The task is to find the pressure at which W3MoSe4S4 (Pmm2) has a lattice parameter c of 5.586 Å, to within 0.002 Å. The calculations use rev-vdW-DF2 in VASP. Only 0, 0.5, 1 and 2 GPa can be chosen as settings for a run.

Our first calculation is at 0 GPa. It gives 5.603 Å.

So far the result is too high. We know that pressure usually shortens the lattice parameters, and this tells us which side to move to. The next setting is 1 GPa, and it gives 5.586 Å. That is within the tolerance, and the search ends here.